Screening crystals that contain silver by minimum direct gap

Looking for a minimum direct gap of 0.661 eV within 0.100 eV among 12 crystals that contain silver, calculating one candidate at a time with PBE+D3(BJ) in VASP. Here is the mean atomic mass for every candidate, known before the search:

| candidate | structure | mean atomic mass (u) |
|---|---|---|
| AgSb2 | P2_1/c | 117.1 |
| ScAgCl4 | P2/m | 49.1 |
| CuAgCl2 | P-4m2 | 60.6 |
| AlAgCl4 | C2/m | 46.1 |
| AgBiPCl | Pmn2_1 | 95.8 |
| InAgCl4 | R-3m | 60.7 |
| MgAgF3 | cubic perovskite | 37.8 |
| InAgO2 | R-3m | 63.7 |
| AgNO2 | Imm2 | 38.5 |
| CsRbInAgCl6 | F-43m | 65.4 |
| K2LuAgCl6 | Fm-3m | 57.4 |
| AgSbBr2F2 | Pmn2_1 | 71.2 |

The choice is guided by earlier results for crystals that contain silver, where a higher mean atomic mass mostly came with a smaller minimum direct gap. Run 1 is CsRbInAgCl6, and the minimum direct gap comes out as 0.941 eV. Since the value exceeds the target, the next candidate is AgSbBr2F2, whose mean atomic mass is higher at 71.2 u. Its result is 1.947 eV. Not what the rule of thumb predicted: AgSbBr2F2 is further off. Mean atomic mass isn't everything here. On to the next. Since the value exceeds the target, the next candidate is AgBiPCl, whose mean atomic mass is higher at 95.8 u. Its result is 0.705 eV. This one fits 0.661 eV within the tolerance, so the search ends here after three runs.